Tuning the mean nearest-neighbour distance of Al2AsP (R-3m) by biaxial strain in the (0001) plane

This brief looks for the biaxial strain in the (0001) plane at which Al2AsP (R-3m) has a mean nearest-neighbour distance of 2.5679 Å, to within 0.0020 Å. The calculations use MACE-MPA-0 and are run with MACE. For reference, the available settings are -1, 0, +1 and +2 %, and no others.

We begin at 0 %, which gives 2.5585 Å. So far the result is too low, and stretching a crystal usually moves its atoms apart. The search therefore continues with +1 %, and the value becomes 2.5687 Å. This lies within the tolerance, so the search ends after two runs. By interpolation, the value would equal 2.5679 Å at about +0.92 %.